Using HSE06 in VASP, I search for the biaxial strain in its plane that gives WMoSe2S2 (single layer) an electron affinity of 3.873 eV, with a tolerance of 0.020 eV. The geometries come from a prior relaxation carried out with PBEsol. Runs are possible at -0.8, 0, +0.8 and +1.6 %, and at no settings outside this list.

At -0.8 %, the first calculation yields 3.494 eV. Because the first run, at the end of the range, gave a value that was too low, I could only move in one direction. I chose 0 % and obtained 3.574 eV. Still short of the target, I go further in the same direction, to +0.8 %, which gives 3.730 eV. A linear estimate from the last two runs puts the target near +1.53 %, so I run at +1.6 %, the closest setting available. It gives 3.878 eV. With that, the target is met and no further runs are needed.